Calculations with vdW-DF-cx in SIESTA are carried out at several values of the pressure until the density of Ge6Te3Se2S (C2/m) lies within 0.03 g/cm³ of 6.02 g/cm³. The settings open to calculation are restricted to 0, 1.5, 3 and 6 GPa.

Starting at 0 GPa, one obtains 5.72 g/cm³. It is known that pressure raises the density. With the current value too low, the appropriate next setting is therefore 3 GPa, giving 6.00 g/cm³. That result lies within the tolerance, and the search is complete.